Which of these 10 crystals that contain potassium reaches a maximum zone-centre phonon frequency without LO shift of 418.7 cm⁻¹, within 20.0 cm⁻¹? We find out by running SevenNet-0 in SevenNet 0.13.0 on one candidate after another.

Earlier calculations give us the volume per atom of every candidate, listed below.

| candidate | volume per atom (Å³) |
|---|---|
| KNbS3 (R3m) | 24.78 |
| K4AgAuBiSb (Cm) | 35.51 |
| KLiSe2 (P6_3/mmc) | 28.03 |
| KZr2FeO6 (Amm2) | 14.74 |
| KNaTa2O6 (P4/mmm) | 12.86 |
| K2AgF4 (Cmmm) | 19.43 |
| K2SeO (P-6m2) | 28.12 |
| K2TeBrF6 (Fm-3m) | 23.70 |
| K2TaNbS6 (Fm-3m) | 22.78 |
| K2Si2Ge2O7 (P-3m1) | 15.59 |

Among crystals that contain potassium, a larger volume per atom mostly goes with a lower maximum zone-centre phonon frequency without LO shift, according to earlier results. That helps us pick the next candidate.

Our first calculation, for KLiSe2, gives 270.2 cm⁻¹. Too low, so we move to a smaller volume per atom and try K2TeBrF6 (23.70 Å³), which gives 415.1 cm⁻¹. This crystal meets the target, and we stop after two runs.